Among 15 crystals that contain zirconium, we look for one whose band gap comes to 6.347 eV, with a tolerance of 0.200 eV. We compute the band gap candidate by candidate, using HSE06@PBE in GPAW 26.7.0. Before these calculations, we relax the crystal structures with PBE+D3(BJ).

We already know the mean atomic mass of all candidates, as the following table shows.

```
candidate           mean atomic mass (u)
ZrHfCl8 (P2)                          55
Zr2SiGeO8 (Pmm2)                      34
Zr2Hf2Se5S3 (P3m1)                    86
ZrSnS4 (P-3m1)                        56
Zr2Hf3Se10 (P-3m1)                   101
ZrP2H2O6 (P-3m1)                      23
ZrHfI8 (P2)                          128
ZrHf2Se5S (Cm)                        97
ZrBr2Cl2 (P-1)                        64
Zr2SeS3 (P-3m1)                       60
ZrHfBr8 (P2)                          91
Zr3HfS8 (P-3m1)                       59
ZrHfS4 (P2/m)                         66
Zr2Hf3S10 (P-3m1)                     69
ZrHf2S6 (C2/m)                        71
```

Earlier results show a trend for crystals that contain zirconium. When their mean atomic mass is higher, their band gap is mostly smaller, so I let this guide the choice.

We begin the search with Zr3HfS8. Its band gap comes out as 1.587 eV.

With the result below the target, we turn to a lower mean atomic mass. The candidate ZrP2H2O6 has a mean atomic mass of 23 u and gives 6.338 eV.

This matches 6.347 eV within the tolerance, so the search ends here after two runs.